This section locates, by PBE calculations in GPAW 26.7.0, the pressure for which the mean nearest-neighbour distance of WMoO6 (P2_1/m) equals 1.8066 Å within 0.0010 Å. Calculations are available only at 0, 4, 8 and 12 GPa.

The first run, at 0 GPa, gives 1.8119 Å. The value so far is too high. Since pressure usually brings the atoms closer together, the next run used 4 GPa, which gave 1.8091 Å. A straight line through the two most recent points meets the target near 7.6 GPa. The run at 8 GPa, the nearest possible setting, yields 1.8043 Å. The search ends unsuccessfully: 4 GPa and 8 GPa are neighbours whose results enclose 1.8066 Å, yet both miss the tolerance. Interpolating linearly gives about 6.1 GPa. Of the two, 8 GPa is closer, at 1.8043 Å.